Finding the pressure that gives YCuO2 (P6_3/mmc) the wanted minimum optical phonon frequency

Goal: find the pressure at which YCuO2 (P6_3/mmc) has a minimum optical phonon frequency of 14 cm⁻¹, give or take 1 cm⁻¹. Method: PBE in VASP. For this check, the available settings are 0, 3, 6, 9 and 12 GPa, so the answer has to come from one of those.

Run 1 at 0 GPa comes out at 38 cm⁻¹. First run: an extreme setting, and the value is too high. There is nothing further out in that direction, so the search moves the other way. 6 GPa gives 29 cm⁻¹. Still short of the target in the right direction, so I continued to 12 GPa and got 15 cm⁻¹. That meets the target of 14 cm⁻¹ within the tolerance. The search is finished.